In this example we ask which of 9 crystals that contain boron has a net spin moment per atom of 0.913 μB, within 0.040 μB. The net spin moment per atom is calculated for one candidate at a time, using r2SCAN in GPAW. These calculations start from crystal structures that had been relaxed with PBEsol.

Earlier calculations have already given the density of states near the Fermi level of every candidate. These values are collected in the following table.

```
candidate        DOS within 0.2 eV of the Fermi level (states/eV per atom)
CoNiB (Ima2)                                                         0.702
FeCoB2 (Pmc2_1)                                                      0.359
FeCoB (Ima2)                                                         0.481
Mn2AlB2 (Cmmm)                                                       0.316
FePdB (Ima2)                                                         0.402
Fe2B (I4/mcm)                                                        0.489
HfMnB (P-62m)                                                        0.312
Al2FeB6 (C2/m)                                                       0.163
FeNiB (Ima2)                                                         0.535
```

Earlier results for crystals that contain boron show that those with a higher density of states near the Fermi level mostly have a larger net spin moment per atom. We use this trend to guide our choice.

A first calculation is made for FeCoB2. The result is 0.294 μB. The result lies below the target. We therefore turn to FeNiB, which has a higher density of states near the Fermi level of 0.535 states/eV per atom, and obtain 0.897 μB. This is the crystal we were looking for, and the search ends here after two runs.